Calculations with r2SCAN in VASP 6.6.1 are used to find the share of Sn replaced by Ga at which BaSn5 (P6/mmm) has a lattice parameter a of 4.669 Å, to within 0.040 Å. At settings other than 0, 20, 60, 80 and 100 %, no runs could be done.

A first run at 20 % results in 5.263 Å. This lies above the target. To find out which way to go, a second run is made at 80 %, and it gives 4.765 Å.

A linear estimate from the last two runs puts the target at about 92 %, so the next run is at 100 %, the nearest setting available. It gives 4.564 Å. The neighbouring settings 80 % and 100 % gave results on either side of 4.669 Å, but neither came within the tolerance. The closer of the two was 80 %, with 4.765 Å. A straight line between the two results reaches 4.669 Å at about 90 %.